## Finding a suitable maximum zone-centre phonon frequency without LO shift among crystals of space group P6_3/mmc

In this example we search 11 crystals of space group P6_3/mmc for one with a maximum zone-centre phonon frequency without LO shift of 124 cm⁻¹, within 20 cm⁻¹. Each candidate's maximum zone-centre phonon frequency without LO shift is calculated in turn with r2SCAN in GPAW 26.7.0. Before we begin, it helps to look at the mean nearest-neighbour distance of each candidate, known from earlier calculations.

```
candidate  mean nearest-neighbour distance (Å)
Na3P                                      2.88
BaIn2P2                                   2.77
CaCuSb                                    2.80
C                                         1.54
SrIn2As2                                  2.80
Ti3Al                                     2.82
LiTaTe2                                   2.83
KZnP                                      2.71
ZrBeSi                                    2.37
K3Sb                                      3.53
MoB2                                      1.95
```

Among crystals of space group P6_3/mmc, a larger mean nearest-neighbour distance has mostly gone with a lower maximum zone-centre phonon frequency without LO shift in earlier results, and this helps us decide what to try next.

1. We start with KZnP, whose maximum zone-centre phonon frequency without LO shift comes out as 331 cm⁻¹.
2. Too high. Following the rule of thumb, we move to a larger mean nearest-neighbour distance and try Na3P (2.88 Å), which gives 238 cm⁻¹.
3. That is too high, so we pick a crystal with a larger mean nearest-neighbour distance: K3Sb, whose mean nearest-neighbour distance is 3.53 Å. It gives 137 cm⁻¹.

We have found it: K3Sb gives 137 cm⁻¹ after three runs.